Matching a target shear modulus within crystals that contain magnesium

Which of 14 crystals that contain magnesium has a shear modulus of 44 GPa, within 2 GPa? You calculate the shear modulus for one candidate at a time with SevenNet-l3i5 in SevenNet.

Previous calculations supply the formation energy of all candidates, listed below.

| candidate | structure | formation energy (eV/atom) |
|---|---|---|
| Sr4MgCdSi4O14 | P-4 | -2.84 |
| MgZn3SnO6 | R3m | -1.63 |
| Mg3AsP | Pmm2 | -0.58 |
| Mg2PI | R3m | -0.71 |
| Mg4Ga2O7 | P6_3/mmc | -2.31 |
| Mg3Cu2O5 | I4/mmm | -1.80 |
| MgZn2Se3 | P3m1 | -0.88 |
| LuMgScGe2 | Cmmm | -0.70 |
| Mg2Zn3CdO6 | R3 | -1.76 |
| MgGa3InCdO8 | R3m | -1.80 |
| MgZnGa4O8 | F-43m | -1.95 |
| Li4Mg2SnPb | R-3m | -0.29 |
| MgSc2O4 | R3m | -3.20 |
| LaLuMgGe2 | Cmmm | -0.73 |

Among crystals that contain magnesium, those with a higher formation energy mostly have a lower shear modulus in earlier results, and this guides our choice. The search begins with LuMgScGe2. The calculation yields a shear modulus of 33 GPa. Too low, so you choose MgZn2Se3, whose formation energy is lower at -0.88 eV/atom. The calculation gives 18 GPa. With MgZn2Se3, the value moves the wrong way. The formation energy does not tell the whole story, so you keep searching. Since the value falls short of the target, MgZnGa4O8 comes next, with a lower formation energy of -1.95 eV/atom. It gives 71 GPa. The last two points suggest, on a straight line, a formation energy of roughly -1.40 eV/atom. Among the remaining crystals MgZn3SnO6 is closest, at -1.63 eV/atom. Its result is 43 GPa. The value is close enough to 44 GPa, so this crystal is the answer.